Identifying a crystal with a specified formation energy among crystals that contain gadolinium

Which of 14 crystals that contain gadolinium has a formation energy of -0.437 eV/atom, within 0.100 eV/atom? Candidates are calculated one at a time with SevenNet-0 in SevenNet.

The following table gives the known mean atomic mass of every candidate.

| candidate | structure | mean atomic mass (u) |
|---|---|---|
| GdNi5 | P6/mmm | 75 |
| SrGdCu10 | P6/mmm | 73 |
| NaGdSeS | R3m | 73 |
| GdMn2AlAs | I4mm | 74 |
| Gd2GaAu2As | P-6m2 | 142 |
| LaGdP2O8 | I-4m2 | 41 |
| GdScO3 | P3m1 | 50 |
| LaGdY10 | Cm | 99 |
| LaGdAs2O8 | I-4m2 | 48 |
| LaGdCu2O4 | C2/m | 61 |
| GdMg2 | cubic Laves | 69 |
| Gd3AlC | Pm-3m | 102 |
| GdCN2F | Cmcm | 43 |
| Gd3GaO6 | Cm | 64 |

Earlier results for crystals that contain gadolinium show that those with a higher mean atomic mass mostly have a higher formation energy. This was used to guide the choice.

1. The first candidate is LaGdCu2O4, with a formation energy of -2.367 eV/atom.
2. The result is too low, so a crystal with a higher mean atomic mass is chosen next: Gd3AlC, with 102 u. It gives -0.395 eV/atom.

This is the crystal being searched for, and the search ends after two runs.